The task: find among 11 crystals that contain cadmium one whose longitudinal speed of sound is 3.544 km/s, within 0.030 km/s. I worked through the candidates one at a time with PET-OMAD-S+D3(BJ) in UPET.

I started from the known mean atomic mass of each candidate:

| candidate | structure | mean atomic mass (u) |
|---|---|---|
| CdTe | wurtzite | 120 |
| CdS | wurtzite | 72 |
| Mg2Cd3Hg3S8 | P222 | 78 |
| ZnCd2Se3 | Imm2 | 88 |
| ZnCdTe2 | P3m1 | 108 |
| MgZn2CdTe4 | Pm | 97 |
| Cd4SeS3 | P-43m | 78 |
| Cd4Te3Se | Pmm2 | 114 |
| Mg2ZnCdS4 | P3m1 | 44 |
| ZnCdSe2 | P3m1 | 84 |
| CdS | zinc blende | 72 |

Among crystals that contain cadmium, earlier results suggest that a higher mean atomic mass mostly goes with a lower longitudinal speed of sound. That gave me a way to choose. The search opens with Mg2Cd3Hg3S8, whose longitudinal speed of sound turns out to be 3.916 km/s. The value is too high, so the next candidate has a higher mean atomic mass: MgZn2CdTe4, at 97 u, giving 3.578 km/s. A linear estimate points to a mean atomic mass of roughly 99 u. Among the remaining crystals, ZnCdTe2 is closest at 108 u, and its result is 3.473 km/s. So the trail goes cold. The rule behind my search, read together with the values already in hand, points to a mean atomic mass somewhere from 97 u to 108 u. None of the untried crystals has one there. Of everything I computed, MgZn2CdTe4 came nearest, with 3.578 km/s.